One of 15 crystals that contain selenium is wanted with a minimum direct gap of 2.59 eV, within 0.09 eV. Candidates are calculated one at a time with r2SCAN+D3(BJ)-ATM, using the unnamed plane-wave code. The mean atomic mass of all candidates is already available and is shown below.

| candidate | structure | mean atomic mass (u) |
|---|---|---|
| H6SeC8 | P2_1 | 12.07 |
| ZrHf3Se3S5 | Cm | 85.33 |
| GaSe | P6_3mc | 74.35 |
| TiSn2Se3S3 | P3m1 | 68.71 |
| MoSeS | Pnma | 68.99 |
| SnSeS | P3m1 | 76.58 |
| Ga2Tl2Se3S | P3m1 | 102.15 |
| TaNbSe5 | P1 | 95.53 |
| H2SeC4N | P2_1/c | 17.88 |
| Ta2Se5 | C2/c | 108.11 |
| In2Ag2SeS3 | C2 | 77.57 |
| Rb2Se | antifluorite | 83.30 |
| WMoSeS3 | P3m1 | 75.82 |
| In2Au2SeS3 | C2 | 99.84 |
| W3SeS5 | Cm | 87.87 |

Among crystals that contain selenium, the mean atomic mass and the minimum direct gap tend to move in opposite directions in earlier results, so a higher mean atomic mass points to a smaller minimum direct gap. This helps decide where to look. The calculation begins with MoSeS and returns 1.53 eV. Being too low, the result points towards a lower mean atomic mass, so H6SeC8 is tried next. Its mean atomic mass is 12.07 u, and it yields 2.63 eV. This is within the tolerance of the target value, so this crystal is the answer.